Search over share of Ge replaced by P for Si3Ge5Sn2 (Imm2): the distance to the site's neighbours should come to 2.43 Å within 0.01 Å. Calculations: PET-OMAD-S, UPET 0.3.1. Only the settings 0, 4, 10 and 20 % are open for runs.

The first run, at 20 %, gives 2.32 Å. The first run used a setting at one end of the available range, and its value came out too low. Only settings on one side remain, so the next run uses 4 %. It gives 2.37 Å. Not far enough yet. 0 %, further on, yields 2.43 Å. This is within the tolerance, so the search ends.